Quasiparticle mass enhancement across crystals of two elements

Which of 14 crystals of two elements gives a quasiparticle mass enhancement of 1.49? We accept results within 0.09. Calculations use PBEsol+DMFT in w2dynamics 1.1.5 on the bands of Quantum ESPRESSO 7.5, one candidate at a time. Structure relaxation was done separately, with PBEsol. The DMFT results are for the paramagnetic state at 600 K.

For each candidate, the maximum lasting d-shell moment is known from earlier calculations. The table lists these values.

| candidate | max. lasting moment of a d shell (μB) |
|---|---|
| Fe3Co5 (I4/mmm) | 1.63 |
| Mn3Fe (Fm-3m) | 1.60 |
| CrNi5 (Cmmm) | 1.64 |
| TiCo3 (Cu3Au type) | 0.34 |
| CoW (Pmma) | 0.17 |
| WMo (CsCl type) | 0.07 |
| Cr5Fe (Cmmm) | 1.11 |
| CoPb (P6/mmm) | 0.29 |
| Co3P4 (Immm) | 0.16 |
| GaFe3 (P6_3/mmc) | 1.48 |
| FeSi (P6/mmm) | 0.79 |
| In4Ni (I4_1/a) | 0.05 |
| NiS (rock salt) | 0.18 |
| NbSi2 (Fddd) | 0.02 |

The choice is guided by earlier results for crystals of two elements. They show that a larger maximum lasting d-shell moment mostly comes with a larger quasiparticle mass enhancement.

The first candidate is Cr5Fe. Its quasiparticle mass enhancement comes out as 1.93.

This is too high. So we pick a crystal with a smaller maximum lasting d-shell moment: FeSi, at 0.79 μB. It gives 2.14.

The result for FeSi moved away from the target, against the rule of thumb. So the maximum lasting d-shell moment is not all that matters. Since the value is too high, we look for a smaller maximum lasting d-shell moment. CoPb has 0.29 μB. It gives 1.54.

The result is close enough to the target. So this crystal is the one we wanted.